The task is to find, among 9 crystals that contain magnesium, a crystal with a band gap of 2.07 eV, give or take 0.04 eV. We compute the candidates one by one with HSE03 in VASP. All crystal structures had been relaxed with PBE before these calculations.

For all candidates, the mean atomic mass is known in advance:

| candidate | mean atomic mass (u) |
|---|---|
| MgCdTe2 (P3m1) | 97.98 |
| MgGeN2 (P3m1) | 31.24 |
| MgV2SiO8 (Amm2) | 23.52 |
| Mg2Zn3Te4Se (R3m) | 83.41 |
| Mg3TeSeS (P3m1) | 51.92 |
| MgHgTeSe (R3m) | 107.87 |
| MgSiAs2 (Pna2_1) | 50.56 |
| Mg2FeH6 (Fm-3m) | 12.28 |
| Mg2Cd4TeS5 (P3m1) | 65.51 |

Among crystals that contain magnesium, mean atomic mass and band gap mostly move in opposite directions: a higher mean atomic mass tends to mean a smaller band gap. This guides our choice.

We calculate Mg2Cd4TeS5 first and get 1.03 eV. Since the result is too low, the next candidate has a lower mean atomic mass: MgGeN2, at 31.24 u, giving 1.00 eV. For MgGeN2, the value moved away from the target. The mean atomic mass does not explain everything, so we keep searching. Since the result is too low, the next candidate has a lower mean atomic mass: Mg2FeH6, at 12.28 u, giving 3.88 eV. A straight line through the last two results puts the target at a mean atomic mass of about 24.20 u. Of the remaining crystals, MgV2SiO8 comes nearest (23.52 u). It gives 2.04 eV. This is the crystal we wanted. We stop here.